For Ge2N2O (Cmc2_1), the biaxial strain in the (001) plane that gives a minimum direct gap of 2.81 eV, within 0.03 eV, is sought with LDA calculations in VASP 6.6.1. The search is limited to runs at 0, +1, +2 and +3 %.

Starting at 0 % gives 2.87 eV.

The first run used the extreme setting and gave a value that is too high, so only settings on one side remain. The next is +2 %, which gives 2.56 eV.

The target lies between the results at 0 % and +2 %, so +1 % is next. It gives 2.73 eV.

Between the neighbouring settings 0 % and +1 % the result passes 2.81 eV, yet neither result is within tolerance. Closest: 0 %, with 2.87 eV. Interpolating linearly gives about +0.4 %.

Table of runs, in order of execution:

| strain (%) | minimum direct gap (eV) |
|---|---|
| 0 | 2.87 |
| 2 | 2.56 |
| 1 | 2.73 |